### Biaxial strain in the (001) plane and the volume per atom of IrRu3 (Pmm2)

Question: at which biaxial strain in the (001) plane does the volume per atom of IrRu3 (Pmm2) reach 14.8 Å³, within 0.1 Å³? Calculations with PBE in VASP answer it. Runs can be made only at 0, +1.5, +3 and +4.5 %. Settings in between cannot be run.

The search begins at +3 %, with a result of 14.5 Å³. Because stretching a crystal usually gives it more volume and the current value is too low, the next setting to try is +4.5 %. This yields 14.8 Å³. That meets the tolerance, and the search stops after two runs.